Finding the biaxial strain in the (001) plane that gives Na3ScCl6 (P2_1/c) a wanted mean nearest-neighbour distance

At which biaxial strain in the (001) plane does the mean nearest-neighbour distance of Na3ScCl6 (P2_1/c) reach 2.5832 Å, within 0.0010 Å? To answer this, calculations with PBE in GPAW 26.7.0 are run at several settings. For this question we are restricted to runs at -2.4, -1.6, -0.8 and 0 %.

The search opens with a run at -1.6 %, and the result is 2.5809 Å.

The result up to this point is too low. It is known that stretching a crystal usually moves its atoms apart, so the setting has to be shifted accordingly, and with -0.8 % the calculation gives 2.5869 Å.

Although the target of 2.5832 Å lies between the results for -1.6 % and -0.8 %, which are neighbours among the available settings, neither result is within the tolerance, so no setting meets the requirement. The nearest is -1.6 %, giving 2.5809 Å. Interpolating linearly between the two suggests that the target would be reached at roughly -1.29 %.